There are 15 crystals that contain titanium to choose from, and the target is a maximum zone-centre phonon frequency without LO shift of 343.76 cm⁻¹, within 20.00 cm⁻¹. Each candidate gets its own PET-OMAD-S calculation in UPET.

Previous calculations supply the bulk modulus for all of the candidates, collected here.

```
candidate           bulk modulus (GPa)
Ti3VSi3Ge (Pm)                     131
HfTi5CN5 (P3m1)                    257
HfTiMo2C4 (C2/m)                   273
TiTa2NbAl8 (Imm2)                  126
TiAl4Cu (I4/mmm)                    81
Hf3Ti2MoN6 (C2/m)                  272
ZrTi2Ta2Si5 (R3m)                  131
TiVSi4 (Amm2)                      145
TiZn3 (Cu3Au type)                  92
TiMo4 (Fmmm)                       218
TiTa2N (P4/nmm)                    198
Hf4TiTa5Si6 (P3)                   166
MgTiSe3 (R-3)                       62
TiTaNb2C4 (I-4m2)                  274
Hf2TiCN2 (Imm2)                    239
```

Earlier results for crystals that contain titanium show that those with a higher bulk modulus mostly have a higher maximum zone-centre phonon frequency without LO shift as well, which helps guide the choice. To begin, Ti3VSi3Ge is calculated. Its maximum zone-centre phonon frequency without LO shift is 405.09 cm⁻¹. Too high, then. Next is TiZn3, whose bulk modulus of 92 GPa is lower, and it yields 252.16 cm⁻¹. Joining the last two results with a straight line points to a bulk modulus of roughly 115 GPa. That makes TiTa2NbAl8, with 126 GPa, the next choice. It returns 354.24 cm⁻¹. This is the crystal the search was looking for, found after three runs.